Going through crystals that contain mercury for one with the wanted transverse speed of sound

Which of these 12 crystals that contain mercury has a transverse speed of sound of 1.65 km/s, give or take 0.03 km/s? We work through them one by one with PBEsol runs in VASP.

For a start, here is the volume per atom of each candidate from earlier calculations.

| candidate | structure | volume per atom (Å³) |
|---|---|---|
| Ag2HgI4 | P-42m | 36.167 |
| CdHg2SeS2 | Cmc2_1 | 26.400 |
| Hg5TeSeS3 | R3m | 27.919 |
| ZnHgS2 | P6_3mc | 22.207 |
| Hg2TeS | R3m | 29.944 |
| HgPbSe2 | P4/mmm | 25.619 |
| Zn2HgSe2S | I-4m2 | 23.284 |
| ZnHgSe2 | P6_3mc | 25.586 |
| ZnHg2S3 | P3m1 | 23.310 |
| Li3Hg | Cu3Au type | 17.073 |
| Zn2HgSe2S | Imm2 | 23.329 |
| ZnHgS2 | P-4m2 | 22.155 |

The choice is guided by earlier results for crystals that contain mercury, where a larger volume per atom mostly came with a lower transverse speed of sound. Starting with CdHg2SeS2: 1.49 km/s. That falls short. Trying a smaller volume per atom with Zn2HgSe2S (Imm2) (23.329 Å³) gives 1.95 km/s. Linear estimate: a volume per atom of about 25.332 Å³. The nearest remaining candidate is ZnHgSe2 at 25.586 Å³, which gives 1.66 km/s. That matches 1.65 km/s within the tolerance, so this is our crystal.